The band gap of 10 crystals that contain indium is calculated one candidate at a time, with HSE06@PBE in GPAW, until one reaches 0.97 eV within 0.09 eV. Geometries come from a prior relaxation with PBEsol. Each candidate is listed with its known mean atomic mass:

```
candidate   structure  mean atomic mass (u)
YGaInN3          C2/m                  52.6
SrIn2P2      P6_3/mmc                  75.8
Cs2NaInCl6      Fm-3m                  61.6
Zn2GaInO5    P6_3/mmc                  43.9
AlGaIn2N4          Pc                  47.8
InAlSb2        Pmn2_1                  96.3
GaInP2           Amm2                  61.6
AlInSe3          C2/m                  75.7
GaInSeS            Pm                  73.9
Ga3In5S8           C2                  65.0
```

Among crystals that contain indium, those with a higher mean atomic mass have mostly had a smaller band gap in earlier results, and the search uses this.

For AlGaIn2N4, the first candidate, the band gap is 1.99 eV. The value lies above the target, so Cs2NaInCl6 is chosen for its higher mean atomic mass, 61.6 u. It yields 4.56 eV. Cs2NaInCl6 gives a result further from the target, contrary to the rule of thumb. So more than mean atomic mass matters. Since the result exceeds the target, the next candidate should have a higher mean atomic mass. SrIn2P2, at 75.8 u, is selected and yields 1.01 eV. This is within the tolerance, and the search stops at this crystal after three runs.